Calculations with PBEsol in Quantum ESPRESSO 7.5 are used to find the biaxial strain in the (001) plane at which the in-plane stress of LaClO (P4/nmm) comes to 3.20 GPa, within 0.40 GPa. The choice of setting is confined to -3, -1.5, +1.5 and +3 %, as runs cannot be performed anywhere else.

A first run was made at -3 %, giving -4.38 GPa. The value obtained so far is too low. Since more stretching needs more tensile stress, the next run is made with -1.5 %, which gives -2.09 GPa. The linear estimate based on the last two runs is about +2.0 %. Since +1.5 % is the nearest available setting, it was chosen, giving 1.84 GPa. A linear estimate from the last two runs places the target near +2.5 %. The closest available setting is +3 %, where 3.42 GPa was obtained. The tolerance is met, so the search is ended here.

All runs described above are listed below in the order in which they were carried out.

```
strain (%)  in-plane stress (GPa)
-3                          -4.38
-1.5                        -2.09
1.5                          1.84
3                            3.42
```